## Finding the pressure that gives BaSr2Hf4PbO12 (I4/mmm) a chosen band gap

For BaSr2Hf4PbO12 (I4/mmm), the question is at which pressure the band gap reaches 3.721 eV, within 0.010 eV. Calculations with SCAN in VASP answer it one run at a time. The crystal structures used here had been relaxed beforehand with a different method, PBE. The calculations can only be carried out at a fixed set of settings, namely 0, 5, 10 and 15 GPa.

At 15 GPa, the starting point, the result is 4.009 eV. The first run already used a setting at one end of the available range, and its result came out too high. That leaves only settings on one side to try, so the next run uses 10 GPa. It gives 3.922 eV. A straight line through the last two runs reaches the target at about −1.6 GPa. The nearest available setting is 0 GPa, which gives 3.716 eV. This result is within the tolerance, which brings the search to an end.

A summary of all these runs, in the order in which they were made, is given in the table.

\begin{tabular}{lr}
\hline
pressure (GPa) & band gap (eV) \\
\hline
15 & 4.009 \\
10 & 3.922 \\
0 & 3.716 \\
\hline
\end{tabular}